The task is to determine the biaxial strain in the (001) plane that brings the phonon-limited resistivity at 300 K of TiSi2 (Fddd) to 12.05 μΩ cm ± 0.20 μΩ cm, by calculations with PBEsol in the unnamed code. Results can be obtained at -2, -1, 0, +1 and +2 %, but not at intermediate settings.

The first run, at 0 %, gives 10.89 μΩ cm. A second point is needed, as the first is too low and says nothing about the trend. At -2 % the value is 9.65 μΩ cm.

The last two runs, joined by a straight line, meet the target near +1.9 %. Of the available settings, +2 % is closest. It gives 12.63 μΩ cm. A linear estimate from the last two results puts the target near +1.2 %. The closest setting available, +1 %, gives 11.73 μΩ cm. The results for +1 % and +2 %, two neighbouring settings, enclose the target of 12.05 μΩ cm, yet neither is within the tolerance. No setting is found. The best available is +1 %, with 11.73 μΩ cm. Linear interpolation between the two suggests about +1.4 %.